### Finding the biaxial strain in the (001) plane that gives Zr2Ag (I4/mmm) a set volume per atom

At which biaxial strain in the (001) plane would the volume per atom of Zr2Ag (I4/mmm) come to 20.645 Å³, within 0.010 Å³? We answered this with PBEsol runs in Quantum ESPRESSO 7.5. Only the settings -0.75, 0, +0.75 and +1.5 % were accessible to the calculations.

The search began at 0 %, with a result of 20.563 Å³.

So far the value had been too low. As stretching a crystal usually gives it more volume, the search continued at +0.75 %, where the result was 20.640 Å³.

That result lay close enough to the target of 20.645 Å³, so no further runs were made.